### Exercise: choosing among sheets that contain tin by effective hole mass

Among 10 sheets that contain tin, we seek an effective hole mass of 1.044 mₑ, within 0.030 mₑ. Each trial is one PBE+D3(BJ) calculation in the unnamed code.

Start from minimum direct gap, known for each candidate from earlier calculations.

| candidate | form | minimum direct gap (eV) |
|---|---|---|
| BaSnF4 | 2 layers | 3.419 |
| SnS2 | single layer | 1.833 |
| Sn3Se5S | 2 layers | 0.711 |
| SnSeS | single layer | 0.968 |
| GeSnSe3S | single layer | 0.501 |
| PtSnS4 | 3 layers | 1.315 |
| Sn3Se2S4 | single layer | 1.547 |
| Sn4Se5S3 | 2 layers | 0.858 |
| ZnSnSe2 | single layer | 1.361 |
| ZnSn3O4 | 3 layers | 1.741 |

Guide: in earlier results for sheets that contain tin, the effective hole mass is mostly larger where the minimum direct gap is larger. The search begins with GeSnSe3S, giving 0.367 mₑ. This is too low, so a crystal with a larger minimum direct gap comes next: ZnSn3O4, with a minimum direct gap of 1.741 eV. It gives 1.064 mₑ. Its value matches 1.044 mₑ within the tolerance, so this is the crystal looked for.